For Si3GeO8 (C2/m), which biaxial strain in the (001) plane gives a minimum direct gap of 4.191 eV? A result within 0.030 eV counts. We find out with PBEsol in Quantum ESPRESSO. Pick from -2.4, -1.6, -0.8 and 0 %. Those are the only settings we can run.

Our first setting is 0 %. It gives 3.870 eV. The first run sat at one end of the settings, and the value was too low. There is nowhere to go but the other way. So the next run uses −0.8 %, which gives 4.031 eV. Draw a straight line through the last two results. It hits the target near −1.60 %. We run at −1.6 %, the closest setting we have, and get 4.206 eV. The search ends here, after three runs, since this result meets the target within the tolerance.